For TaPb2BiO6 (P4/mmm), the question is which pressure gives a density of 10.47 g/cm³ within 0.03 g/cm³. Each run is an r2SCAN calculation in VASP. The answer is limited to the computed settings, which are 0, 3, 6 and 9 GPa.

Starting at 0 GPa, the run gives 9.80 g/cm³. The current result is too low, and pressure raises the density. The search therefore moves to 3 GPa. This gives 10.04 g/cm³. By linear estimate from the last two runs, the target lies near 8.4 GPa. The run at 9 GPa, the closest setting available, gives 10.45 g/cm³. The result lies within the tolerance, and the search stops here.